**Screening crystals of three elements for a target minimum direct gap**

This search aims to find which of 10 crystals of three elements reaches a minimum direct gap of 3.01 eV, to within 0.09 eV. The calculations use PW91 in GPAW, one crystal after another. The structures themselves were not optimized in this step but had already been relaxed with r2SCAN. Each candidate comes with a known mean atomic mass, collected in the table below.

| candidate | structure | mean atomic mass (u) |
|---|---|---|
| ZnCd3Te4 | Cm | 114.13 |
| Mg3Zn5Te8 | Pm | 88.79 |
| MgAl2C2 | P-3m1 | 20.46 |
| ScNbO4 | P-4m2 | 33.64 |
| Ge2SnO6 | C2 | 40.00 |
| TlBiS2 | R-3m | 119.37 |
| NbAlO4 | P-4m2 | 30.65 |
| BaTeS2 | P-42_1m | 82.26 |
| Y3In4N7 | C2/m | 58.86 |
| PbTiO3 | I4/m | 60.61 |

The choice is guided by a trend seen in earlier results for crystals of three elements: those with a higher mean atomic mass mostly have a smaller minimum direct gap.

The search starts with Ge2SnO6, which gives 2.84 eV. That is too low, so the next candidate should have a lower mean atomic mass: ScNbO4, with 33.64 u. It gives 2.18 eV. The result for ScNbO4 does not follow the rule of thumb and ends up further from the target. Clearly the mean atomic mass is not everything, and the search proceeds. Since the value is below the target, the search moves to a crystal with a lower mean atomic mass, namely MgAl2C2 (20.46 u), which gives 3.00 eV. That is within the tolerance, so this crystal is the one the search was looking for, found after three runs.